### Searching among films with (11-20) faces for a given surface energy

I wanted to find out which of 15 films with (11-20) faces had a surface energy of 0.37 J/m², within 0.04 J/m². The candidates were calculated one at a time with PET-MAD-S 1.6+D3(BJ) in UPET.

Earlier calculations had given the mean nearest-neighbour distance for each candidate, as shown in the following table.

```
candidate           crystal structure   film  mean nearest-neighbour distance (Å)
KBiS2(11-20)                     R-3m  8.2 Å                               2.7168
Zn3Cd2S5(11-20)                   R3m  3.9 Å                               2.2887
CdSe(11-20)                  wurtzite  6.5 Å                               2.5907
AlGa3As3P(11-20)                  R3m  9.9 Å                               2.3934
CdSiN2(11-20)                     R3m  9.4 Å                               1.8136
YAlN2(11-20)                     R-3m  4.8 Å                               2.0506
AlGaSbP(11-20)                    R3m  6.2 Å                               2.4126
Al2PN(11-20)                     P3m1  3.5 Å                               1.9023
AlGa4As5(11-20)                   R3m  8.0 Å                               2.4277
AlCuTe2(11-20)                   P3m1  8.5 Å                               2.5649
Zn2Cd3Se2S3(11-20)                R3m  8.1 Å                               2.3996
Al2CS(11-20)                     P3m1  8.6 Å                               1.9947
Sc2SeC(11-20)                    P3m1  5.7 Å                               2.1908
Ga2S3(11-20)                     R-3c  6.2 Å                               2.2878
K5Br2Cl3(11-20)                  R-3m  6.8 Å                               3.1160
```

Earlier results showed a trend for films with (11-20) faces: those with a larger mean nearest-neighbour distance mostly had a lower surface energy. This guided which candidate was tried. I started with Al2PN(11-20), which gave 0.58 J/m². To bring the value down, a candidate with a larger mean nearest-neighbour distance was needed. The choice was YAlN2(11-20), at 2.0506 Å, and its result was 2.62 J/m². Contrary to the rule of thumb, the result for YAlN2(11-20) was further from the target. So the mean nearest-neighbour distance was not all that counted, and I carried on with the search. Since the result was above the target, I moved to a larger mean nearest-neighbour distance and took K5Br2Cl3(11-20) (3.1160 Å). This gave 0.37 J/m². This crystal was therefore the one sought, found after three runs.